Calculations with r2SCAN+D3(BJ)-ATM in the unnamed plane-wave code are used to find, among 12 crystals that contain zinc, one whose effective electron mass is 0.156 mₑ within 0.009 mₑ. Candidates are taken one at a time.

The table below gives the band gap of each candidate, taken from earlier calculations.

```
candidate,structure,band gap (eV)
Mg3ZnSiSnO8,R3m,3.1
Zn3Al3SbAs2Se3,Cm,1.5
Zn3Ga3Sb2AsS3,Cm,0.7
ZnCdC2O6,R-3,4.0
Mg2Zn2CdS5,Imm2,2.7
MgZnSe2,Pmc2_1,2.6
MgZn3Cd2O6,P31m,1.1
ZnAlNO,Pca2_1,2.8
Mg2Zn3CdO6,P31m,1.8
CaMg2ZnCd2S6,Cm,2.7
MgZn4S3O2,Imm2,1.4
HfZn2SiO6,R3,4.2
```

Among crystals that contain zinc, a larger band gap has mostly gone with a larger effective electron mass in earlier results, and the choice of candidates is guided by this. Beginning with MgZn4S3O2, the result is 0.218 mₑ. The result is above the target, which points to a crystal with a smaller band gap. MgZn3Cd2O6, whose band gap is 1.1 eV, gives 0.196 mₑ. The value is too high. A crystal with a smaller band gap is taken next, Zn3Ga3Sb2AsS3 (0.7 eV), and gives 0.158 mₑ. The crystal sought has therefore been found, after three runs.